For Tl2ICl (single layer), we searched for the biaxial strain in its plane yielding a band gap of 2.919 eV within 0.020 eV, with each run calculated at the rSCAN level in GPAW. Runs can be carried out only at 0, +1.5, +3 and +6 %, with no intermediate settings.

We began at 0 %, which yields 2.559 eV. With the first run placed at one end of the range of settings and its result too low, all remaining candidates lie on a single side. Among them, +1.5 % comes next, and it gives 2.631 eV. From a straight line through the last two points, the target should lie at roughly +7.5 %. The run at +6 %, the nearest setting available, yields 2.906 eV. The result lies close enough to 2.919 eV to fall within the tolerance, and no further runs are needed.